Adjusting biaxial strain in the (001) plane to reach a target in-plane stress for MoAs (Pnma)

At which biaxial strain in the (001) plane does the in-plane stress of MoAs (Pnma) equal -6.44 GPa, within 0.60 GPa? HSE06 calculations in the unnamed plane-wave code are used to answer this. Runs are available at -2, -1, +1 and +2 % and at no intermediate or further settings.

At -1 %, the first calculation gives -2.95 GPa. Because more stretching needs more tensile stress, a value that is too high indicates which side to search. The next setting was -2 %, and the result was -6.31 GPa. The result is within the tolerance, which ends the search. In total, two runs were needed.